A screen of cadmium-doped crystals for a target change in volume per atom

Using SevenNet-0 in SevenNet, we went through 11 cadmium-doped crystals one candidate at a time, looking for one with a change in volume per atom of −0.724 %, within 0.080 %.

For reference, the table below lists the distance to the site's neighbours of each candidate, taken from earlier calculations.

```
candidate    crystal structure                                                                 defect  mean distance to neighbours (Å)
Li3Al2                    R-3m     Cd-doped, +1% biaxial strain in the (0001) plane, cell of 35 atoms                             2.98
Au                      I4/mmm                                             Cd-doped, cell of 36 atoms                             2.97
MgCu2                     R-3m    Cd-doped, −1.5% biaxial strain in the (111) plane, cell of 24 atoms                             2.93
Cu8AgN3                   Cmmm                                             Cd-doped, cell of 24 atoms                             2.70
AlGaIn2As4                 R3m                                             Cd-doped, cell of 32 atoms                             2.65
LiMg7                    P-6m2   Cd-doped, +0.5% biaxial strain in the (0001) plane, cell of 24 atoms                             3.15
GaInHgTe4                  I-4                                             Cd-doped, cell of 35 atoms                             2.87
InAlSb2                    R3m     Cd-doped, −1% biaxial strain in the (0001) plane, cell of 28 atoms                             2.81
Ga2CS                       Cm  Cd-doped, +3.6% biaxial strain in the (10-10) plane, cell of 32 atoms                             2.32
Al2GaInAsP3                 Cm                                             Cd-doped, cell of 48 atoms                             2.56
GaInSbP                   P3m1                                             Cd-doped, cell of 36 atoms                             2.71
```

We are guided by earlier results for cadmium-doped crystals, in which a larger distance to the site's neighbours mostly came with a smaller change in volume per atom.

We begin with Cd-doped GaInHgTe4, whose change in volume per atom comes out at −0.392 %. Since the value is too high, the next candidate should have a larger distance to the site's neighbours. We chose Cd-doped Au, with 2.97 Å, and found 0.474 %. The rule of thumb fails for Cd-doped Au, whose result moved away from the target. The distance to the site's neighbours is clearly not all that counts, but we keep going. Being above the target, this calls for a candidate with a larger distance to the site's neighbours. Cd-doped LiMg7, at 3.15 Å, gives −0.686 %. This is close enough to −0.724 % to satisfy the tolerance, and we take this crystal as the result.